# Finding the strain along the line at right angles to a shortest lattice vector under uniaxial stress that gives GaTe (single layer) a chosen minimum direct gap

At which strain along the line at right angles to a shortest lattice vector under uniaxial stress does the minimum direct gap of GaTe (single layer) reach 1.39 eV, within 0.02 eV? We answer this with WC calculations in FLEUR. The geometries rest on PBE, with which we relax each crystal before the calculations reported here. The setting must come from the list 0, +1.5, +3 and +6 %, as these are the only values at which a run is possible.

A first calculation at 0 % returns 1.62 eV. An extreme setting starts the search, and its result exceeds the target. This leaves candidates on one side only. Among them, +1.5 % comes next and gives 1.50 eV. From a linear estimate through the last two points, the target lies at about +2.9 %. At +3 %, the closest available setting, the calculation gives 1.38 eV. That meets the target: at +3 % the value is 1.38 eV, after three runs.

The table below collects the runs just described and keeps the order in which they were carried out.

\begin{tabular}{lr}
\hline
strain (\%) & minimum direct gap (eV) \\
\hline
0 & 1.62 \\
1.5 & 1.50 \\
3 & 1.38 \\
\hline
\end{tabular}